The task: find the strain along the line at right angles to a shortest lattice vector under uniaxial stress at which the band gap of ZrSnS4 (single layer) comes to 1.136 eV, within 0.007 eV. The runs use GLLB-SC in GPAW. All structures come from an earlier relaxation with PBEsol. Only a limited set of settings is available. It consists of 0, +0.75, +1.5 and +3 %.

At +1.5 %, the first run gives 1.098 eV. The result is too low. One run says nothing about direction. So +3 % is tried. The result is 1.041 eV. By a straight line through the last two points, the target lies at about +0.50 %. The run at +0.75 %, the nearest setting, gives 1.134 eV. It meets the tolerance. In total the search took three runs.